Here we search for the strain along [110] under uniaxial stress that gives AlSb (zinc blende) a band gap of 1.06 eV, within 0.01 eV, using PBEsol in VASP. Keep in mind that runs can be done at -2.4, -1.6, -0.8 and 0 % and nowhere in between.

The first run, at 0 %, gives 1.13 eV.

The first result, taken at an end of the range, was too high. That leaves settings on one side only, so we go on with -0.8 %, which yields 1.06 eV. That is close enough to 1.06 eV, so we stop.